At which biaxial strain in the (001) plane does the density of BaSrZn2S2O2 (Amm2) reach 5.35 g/cm³, within 0.01 g/cm³? I answer this question with calculations using PBEsol in the unnamed plane-wave code. The available data are limited to the settings -2.25, -1.5, -0.75 and 0 %.

At 0 %, the starting point, the result is 5.21 g/cm³.

The value so far is too low. Since stretching a crystal usually lowers its density, I move to −1.5 %, which gives 5.30 g/cm³.

A linear estimate from the last two results places the target near −2.33 %. I therefore ran at −2.25 %, the closest setting available, which gives 5.35 g/cm³.

The result falls within the tolerance, and three runs were enough to reach it.

The following table gathers the runs described above in the order in which they were made.

| strain (%) | density (g/cm³) |
|---|---|
| 0 | 5.21 |
| −1.5 | 5.30 |
| −2.25 | 5.35 |